The target is a volume per atom of 14.71 Å³ for BaTiO3 (cubic perovskite), with a tolerance of 0.10 Å³. The share of Ti replaced by Zr is varied, and each setting is calculated with PBEsol in VASP. Only the values 0, 25, 50, 75 and 100 % can be sampled in the calculations.

The starting point is 75 %. It gives 14.19 Å³. The value is too low. With one run, the direction is not yet known. A second run at 100 % gives 14.72 Å³. The result is within the tolerance, so the search stops. In total we made two runs. Interpolation between the runs gives about 99.5 % for a value of exactly 14.71 Å³.